Which of 12 crystals that contain gallium comes to a volume per atom of 20.694 Å³, within 0.600 Å³, was determined through successive LDA calculations in VASP, one candidate per run.

The following table lists the candidates with their previously known mean atomic masses.

```
candidate,mean atomic mass (u)
Al3GaB2N6 (P3m1),21.4
AlGaIn4N6 (P3m1),53.3
AlGa3Sb4 (Pmm2),90.4
Al2Ga4Sb3P3 (P-4m2),65.9
GaAl3As4 (Cm),56.3
Ga2SbN3 (P3m1),50.5
Sc5GaN6 (P-62m),31.5
Y2Ga8Co (P4/mmm),72.2
GaTlSe2 (I4/mcm),108.0
Mg3GaN (Pm-3m),31.3
Y2Al3GaN6 (P3m1),34.4
La2AlGaO6 (P4/mmm),47.1
```

The choice was guided by earlier results for crystals that contain gallium, in which a higher mean atomic mass usually accompanied a larger volume per atom. The search begins with Al3GaB2N6, which gives 8.951 Å³. This is too low, so a crystal with a higher mean atomic mass is taken next: Al2Ga4Sb3P3, with a mean atomic mass of 65.9 u. It gives 23.719 Å³. From the last two results, a linear estimate points to a mean atomic mass of about 56.8 u. Among the crystals not yet calculated, GaAl3As4 lies nearest, at 56.3 u, and gives 22.389 Å³. A straight line through the last two results puts the target at a mean atomic mass of about 44.1 u. Of the remaining candidates, La2AlGaO6 comes closest with 47.1 u, and it gives 10.878 Å³. According to a linear estimate, the target corresponds to a mean atomic mass of about 54.9 u. The candidate closest to this among those left is AlGaIn4N6 (53.3 u), with a result of 13.608 Å³. The search ended without a match. Taken together, the results and the rule that guided the search place the sought crystal at a mean atomic mass between 53.3 u and 56.3 u, yet none of the remaining candidates falls within that interval. The closest value obtained was that of GaAl3As4, at 22.389 Å³.